The aim is to find the biaxial strain in the (001) plane at which the volume per atom of Ta3Al3N8 (Pm) reaches 13.475 Å³, within 0.020 Å³. Calculations with PBEsol in VASP 6.6.1 answer this. Runs were possible only at the settings -1.5, -0.75, 0, +0.75 and +1.5 %.

The first run, at +0.75 %, gives 13.377 Å³. The result so far is too low. It is known that stretching a crystal usually gives it more volume. The next run therefore uses +1.5 %. It gives 13.478 Å³. The tolerance is met, and the search stops after two runs. The exact target of 13.475 Å³ would lie at roughly +1.478 %, by interpolation between the runs.